**KNbO3 (R3m): reaching a target minimum optical phonon frequency by varying the strain along [11-20] under uniaxial stress**

The question here is at which strain along [11-20] under uniaxial stress the minimum optical phonon frequency of KNbO3 (R3m) reaches 143.14 cm⁻¹, within 2.00 cm⁻¹. Calculations with PBE in VASP answer it. Since the calculations can only be done at -2.4, -1.6, -0.8 and 0 %, the question really comes down to which of these settings gets closest.

I started at 0 %, which gives 173.70 cm⁻¹. Starting at an extreme setting has a useful consequence here: the value was too high, so every remaining candidate lies on the same side. The next run used -0.8 % and returned 172.69 cm⁻¹. The value moved toward the target, though not far enough. Going further, to -1.6 %, gives 170.73 cm⁻¹. That step went the right way but not far enough, so the next run is at -2.4 %, further on. It gives 141.89 cm⁻¹. This is close enough to the target of 143.14 cm⁻¹, and the search ends after four runs.

Here are the same runs again as a table, in the order they were done.

```
strain (%)  min. optical phonon at Γ (cm⁻¹)
0                                    173.70
-0.8                                 172.69
-1.6                                 170.73
-2.4                                 141.89
```